Calculations with PBE+D3(BJ), run in VASP 6.6.1, are used to locate the strain along [001] under uniaxial stress at which the density of Sb4Te3S3 (C2/m) comes to 5.660 g/cm³, with a tolerance of 0.005 g/cm³. Calculations are available at -2.4, -1.2, 0, +1.2 and +2.4 % and at no other settings.

Starting at 0 % gives a value of 5.683 g/cm³. So far the result is too high. It is known that stretching a crystal usually lowers its density, and this points the search toward +1.2 %. The value there is 5.657 g/cm³. Here the result agrees with the target of 5.660 g/cm³ to within the tolerance, and the search closes after two runs.